For PbSe2 (I4/mcm), the share of Se replaced by S is sought at which the volume per atom equals 23.79 Å³, within 0.20 Å³. Calculations with r2SCAN, carried out in the unnamed code, provide the answer. It should be understood that results can be obtained solely at 0, 25, 50, 75 and 100 %.

The search begins at 50 %, where the value obtained is 25.56 Å³. This is too high. Since a single run does not show in which direction to proceed, a second run is made at 75 %. It gives 24.71 Å³. Since the last result approached the target without reaching it, the setting is moved further on, to 100 %, yielding 23.82 Å³. It agrees with the target of 23.79 Å³ within the tolerance, which concludes the search.